In this exercise we look among 12 crystals that contain selenium for one with a maximum zone-centre phonon frequency without LO shift of 176 cm⁻¹, within 10 cm⁻¹. The maximum zone-centre phonon frequency without LO shift is calculated for one candidate at a time with PET-OMAD-S+D3(BJ) in UPET. The following table shows the bulk modulus for each candidate, as obtained in earlier calculations.

<table>
<tr><th>candidate</th><th>structure</th><th>bulk modulus (GPa)</th></tr>
<tr><td>Al4Te2SeS</td><td>P3m1</td><td>34.9</td></tr>
<tr><td>BiSb5Te6Se3</td><td>Cm</td><td>46.9</td></tr>
<tr><td>Zn5Te2Se2S</td><td>Imm2</td><td>63.6</td></tr>
<tr><td>BiSbTeSe2</td><td>C2/m</td><td>47.3</td></tr>
<tr><td>Zn6TeSe3S2</td><td>P3m1</td><td>68.2</td></tr>
<tr><td>As2Te2Se</td><td>R3m</td><td>59.9</td></tr>
<tr><td>Cd4TeSe2S</td><td>Pmm2</td><td>54.9</td></tr>
<tr><td>Zn6Se5S</td><td>Cm</td><td>70.1</td></tr>
<tr><td>Zn5Te2Se2S</td><td>R3m</td><td>63.0</td></tr>
<tr><td>Be2SeS</td><td>I-42d</td><td>88.5</td></tr>
<tr><td>NaTaSeS</td><td>P-6m2</td><td>83.3</td></tr>
<tr><td>ZnCd3Se4</td><td>Cm</td><td>57.7</td></tr>
</table>

Earlier results for crystals that contain selenium show that those with a higher bulk modulus mostly have a higher maximum zone-centre phonon frequency without LO shift, and we use this to guide the choice of candidates.

As a first candidate we take Zn6Se5S, which gives 313 cm⁻¹. Because the value is above the target, we look for a lower bulk modulus and take Cd4TeSe2S (54.9 GPa). Its result is 265 cm⁻¹. Since we are above the target, the next candidate should have a lower bulk modulus. We choose BiSb5Te6Se3, whose bulk modulus is 46.9 GPa, and get 172 cm⁻¹. That makes this crystal the one sought, and no further candidates need to be checked.